Goal: pick, from 11 crystals of space group C2/m, a crystal with a volume per atom of 13.2 Å³ within 0.6 Å³. The volume per atom comes from LDA runs in ABINIT, one candidate at a time.

Below, the table shows the mean atomic mass already available for all candidates.

| candidate | mean atomic mass (u) |
|---|---|
| In2Se3 | 93 |
| Ga2O3 | 37 |
| InSe | 97 |
| NbAs2 | 81 |
| CrBr2 | 71 |
| MgSi | 26 |
| TiO2 | 27 |
| C | 12 |
| Te | 128 |
| Zn | 65 |
| WP2 | 82 |

For crystals of space group C2/m, earlier results link a higher mean atomic mass to a larger volume per atom in most cases, and the search follows this trend. First, WP2 yields 14.2 Å³. The result exceeds the target. We move to a lower mean atomic mass and take NbAs2 (81 u), which yields 17.4 Å³. Against expectation, NbAs2 shifts the result away from the target. We conclude that mean atomic mass alone does not control it and continue. To bring the value down, we pick a crystal with a lower mean atomic mass, Zn at 65 u. It gives 13.6 Å³. This crystal satisfies the target of 13.2 Å³ within the tolerance, and the search closes after three runs.